Search over pressure for a target reflectance at 589 nm of SnS2 (P6_3mc)

The aim was to find the pressure at which the reflectance at 589 nm of SnS2 (P6_3mc) reached 39.18 %, within 0.40 %. This was answered with rev-vdW-DF2 calculations in VASP. The set of settings was fixed in advance at 0, 2, 4, 6 and 8 GPa, so runs could be made at these values only.

The run at 0 GPa came first and gave 32.86 %. After the first run at an extreme setting gave a value that was too low, the search was limited to settings on one side. The result for 2 GPa was 35.76 %. The last two runs, joined by a straight line, met the target near 4.4 GPa. The next run used 4 GPa, as near as was available, and gave 37.78 %. A linear estimate from the last two runs put the target at about 5.4 GPa. The run was made at 6 GPa, the nearest available, and gave 39.28 %. The value lay within the tolerance, which ended the search.

A record of all runs, in the order in which they were performed, is given below.

| pressure (GPa) | reflectance at 589 nm (%) |
|---|---|
| 0 | 32.86 |
| 2 | 35.76 |
| 4 | 37.78 |
| 6 | 39.28 |